At which biaxial strain in the (001) plane does Ta2WMo2 (I4mm) have a strain normal to the plane of -1.02 %, within 0.10 %? To find out, we run PBEsol calculations in Quantum ESPRESSO 7.5 at several settings. Calculations are available only at -1.5, -0.75, +0.75 and +1.5 %, so the answer has to be chosen from among these settings.

Starting at -0.75 %, the result is 0.58 %.
As the value we have is too high, we use the fact that a crystal that is stretched in a plane usually gets thinner across it to decide where to go next. This points to +1.5 %, for which the calculation gives -1.08 %.
The result agrees with -1.02 % to within the tolerance, and no further runs are needed.